Using MACE with MACE-MPA-0, we determined which biaxial strain in the (0001) plane brings the density of Hf3TiC3N (R3m) to 11.01 g/cm³, allowing a deviation of 0.01 g/cm³. Runs are available at -0.5, 0, +0.5 and +1 % and at no other settings.

At 0 %, the calculated value is 11.09 g/cm³. Because stretching a crystal usually lowers its density, a result that is too high points towards +1 %. The calculation at that setting gives 10.93 g/cm³. A straight line through the last two runs reaches the target at about +0.50 %. The nearest available setting is +0.5 %, which gives 11.01 g/cm³. As this falls within the tolerance, the search stops, having taken three runs in total.